A target minimum direct gap among crystals of space group P2_1/c

Calculations with HSE06@PBE, run in GPAW, are used here to find which of 10 crystals of space group P2_1/c has a minimum direct gap of 2.292 eV, within a tolerance of 0.100 eV, testing one candidate at a time. These calculations start from structures that had already been relaxed, using PBE+D3(BJ) rather than the method applied here.

Each candidate comes with a known mean atomic mass, as listed here.

<table>
<tr><th>candidate</th><th>mean atomic mass (u)</th></tr>
<tr><td>LiAuI4</td><td>119</td></tr>
<tr><td>ZrS2</td><td>52</td></tr>
<tr><td>AlH3O3</td><td>11</td></tr>
<tr><td>NaNbCl6</td><td>41</td></tr>
<tr><td>AsPS3</td><td>40</td></tr>
<tr><td>As2Se3</td><td>77</td></tr>
<tr><td>As2S3</td><td>49</td></tr>
<tr><td>SiS2</td><td>31</td></tr>
<tr><td>ZrSe2</td><td>83</td></tr>
<tr><td>InH3O3</td><td>24</td></tr>
</table>

In earlier results for crystals of space group P2_1/c, the mean atomic mass and the minimum direct gap have mostly moved in opposite directions, so that a higher mean atomic mass meant a smaller minimum direct gap. The search follows this trend.

1. We start with AsPS3. Its minimum direct gap is 2.870 eV.
2. The result is above the target. Turning to a crystal with a higher mean atomic mass, we pick As2S3 (49 u) and get 2.574 eV.
3. A linear estimate from the two latest results suggests a mean atomic mass of roughly 58 u. Among those not yet tried, ZrS2 is nearest, with 52 u. Its result is 1.991 eV.

So the search ends without finding the crystal it was looking for. Taken together, the earlier results and the search rule narrow the mean atomic mass down to between 49 u and 52 u, a window that none of the remaining candidates enters. The nearest approach to the target of 2.292 eV was made by As2S3, with 2.574 eV.